Which of 9 sheets that contain oxygen has an electron affinity of 1.15 eV, within 0.10 eV? The electron affinity is calculated with HSE03 in VASP, one candidate at a time. The structures used here come from an earlier relaxation with PBE.

Earlier calculations give the band gap of each candidate, as listed in the table below.

```
candidate  band gap (eV)
ZnO                 1.95
CaZnH4O4            4.13
CaCdH4O4            4.07
CaHgH4O4            3.04
HfO2                6.24
PbO                 3.16
CaMgH4O4            4.63
SnO2                3.84
CdO                 0.89
```

The choice is guided by earlier results for sheets that contain oxygen, in which a larger band gap mostly comes with a smaller electron affinity.

Our first choice is ZnO, and its electron affinity is 3.12 eV. This is too high, so the next candidate should have a larger band gap: CaCdH4O4, with 4.07 eV. It gives 1.52 eV. The linear estimate from the last two results is a band gap of about 4.56 eV. Of the crystals left, CaMgH4O4, at 4.63 eV, is nearest, and it gives 1.16 eV. Since this result lies within the tolerance, this crystal is the one sought.